### The effective electron mass of crystals that contain cadmium and a search for a target value

This part looks for a crystal among 14 crystals that contain cadmium whose effective electron mass is 0.355 mₑ, with a tolerance of 0.030 mₑ. Candidates are calculated one after the other with PBEsol, using GPAW 26.7.0. From previous calculations, the minimum direct gap is known for all of the candidates. These values are collected in the table.

<table>
<tr><th>candidate</th><th>structure</th><th>minimum direct gap (eV)</th></tr>
<tr><td>Mg2Cd2SiGeO8</td><td>Imm2</td><td>1.7</td></tr>
<tr><td>Cd4TeSe3</td><td>P-43m</td><td>0.4</td></tr>
<tr><td>Cd4Pb4SeS7</td><td>Cm</td><td>1.6</td></tr>
<tr><td>ZnCd3S4</td><td>Pm</td><td>1.1</td></tr>
<tr><td>CdP2O6</td><td>C2/m</td><td>3.4</td></tr>
<tr><td>ZnCdSe2</td><td>R3m</td><td>0.6</td></tr>
<tr><td>ZnCdC2O6</td><td>R-3</td><td>4.1</td></tr>
<tr><td>GaCdSbS4</td><td>I-4</td><td>1.3</td></tr>
<tr><td>Mg2Cd2TeS3</td><td>P3m1</td><td>0.4</td></tr>
<tr><td>CdCu2SiSe2S2</td><td>Fmm2</td><td>0.7</td></tr>
<tr><td>In2CdTe4</td><td>I-4</td><td>0.8</td></tr>
<tr><td>MgZnCdO3</td><td>Cm</td><td>0.8</td></tr>
<tr><td>ZnCd7S8</td><td>P3m1</td><td>1.1</td></tr>
<tr><td>MgZn4CdS6</td><td>C2</td><td>2.0</td></tr>
</table>

Earlier results for crystals that contain cadmium show that those with a larger minimum direct gap mostly also have a larger effective electron mass. This was used to guide the choice of candidates. Starting with Mg2Cd2SiGeO8, the effective electron mass comes out as 0.277 mₑ. The result lies below the target, so MgZn4CdS6 is tried next, as its minimum direct gap is larger (2.0 eV). It gives 0.176 mₑ. The result for MgZn4CdS6 moved away from the target, against the rule of thumb, so the minimum direct gap is not all that counts. The search goes on from here. Since the result is below the target, a crystal with a larger minimum direct gap is chosen next. This is CdP2O6, whose minimum direct gap is 3.4 eV, and it gives 0.364 mₑ. This matches the target of 0.355 mₑ within the tolerance, so the search among the crystals ends here.